Finding the biaxial strain in the (0001) plane at which VCrBi2 (P-3m1) has the desired density of states near the Fermi level

The task is to find the biaxial strain in the (0001) plane that gives VCrBi2 (P-3m1) a density of states near the Fermi level of 0.920 states/eV per atom within 0.007 states/eV per atom. Each run is a PBEsol calculation in VASP. Only -0.8, 0, +0.8 and +1.6 % are available as settings for the runs.

A first calculation at -0.8 % returns 0.884 states/eV per atom.
The opening run was at the limit of the settings and gave too low a value. All other settings are therefore on the same side, and 0 % came next. It returned 0.920 states/eV per atom.
This is close enough to 0.920 states/eV per atom, and the search ends after two runs.